Target: a change in volume per atom of 6.53 %, within 0.30 %. Candidates: 11 point defects in crystals that contain oxygen. Each is calculated in turn with PBEsol in the unnamed code. From earlier calculations, the candidates have the following values of distance to the site's neighbours.

```json
[
  {"candidate": "MgVO2", "crystal structure": "C2/m", "defect": "Y-doped, cell of 32 atoms", "mean distance to neighbours (Å)": 2.2498},
  {"candidate": "Y2TaNbO8", "crystal structure": "P1", "defect": "P-doped, cell of 24 atoms", "mean distance to neighbours (Å)": 2.4107},
  {"candidate": "ZrO2", "crystal structure": "P4_2/nmc", "defect": "Cd-doped, cell of 48 atoms", "mean distance to neighbours (Å)": 2.1888},
  {"candidate": "Al2O3", "crystal structure": "R-3c", "defect": "Co-doped, cell of 70 atoms", "mean distance to neighbours (Å)": 1.9197},
  {"candidate": "ZnCdO2", "crystal structure": "P-4m2", "defect": "Mg-doped, cell of 32 atoms", "mean distance to neighbours (Å)": 1.9838},
  {"candidate": "MgSiO3", "crystal structure": "Cmcm", "defect": "Bi-doped, cell of 30 atoms", "mean distance to neighbours (Å)": 2.2942},
  {"candidate": "MgCo3O4", "crystal structure": "P2/m", "defect": "Ni-doped, cell of 32 atoms", "mean distance to neighbours (Å)": 2.0645},
  {"candidate": "ZrHfTi2O8", "crystal structure": "Pm", "defect": "La-doped, cell of 48 atoms", "mean distance to neighbours (Å)": 2.3293},
  {"candidate": "Ba2LaTaO6", "crystal structure": "R-3", "defect": "F-doped, cell of 30 atoms", "mean distance to neighbours (Å)": 2.2718},
  {"candidate": "ZnCr2Se2O2", "crystal structure": "Cm", "defect": "Bi-doped, cell of 28 atoms", "mean distance to neighbours (Å)": 2.7548},
  {"candidate": "InCuO2", "crystal structure": "R-3m", "defect": "P-doped, cell of 28 atoms", "mean distance to neighbours (Å)": 2.0231}
]
```

For point defects in crystals that contain oxygen, distance to the site's neighbours and change in volume per atom mostly rise together: a larger distance to the site's neighbours, a larger change in volume per atom. This guides which candidate comes next. The search starts with F-doped Ba2LaTaO6. The result is 0.78 %. That is too low. So the next candidate has a larger distance to the site's neighbours: La-doped ZrHfTi2O8, with 2.3293 Å. It gives 0.26 %. The result for La-doped ZrHfTi2O8 moved away from the target, against the rule of thumb. So the distance to the site's neighbours is not all that counts. The search goes on. To bring the result up toward the target, we choose a larger distance to the site's neighbours: P-doped Y2TaNbO8 with 2.4107 Å, giving 6.72 %. This crystal meets the target. Done.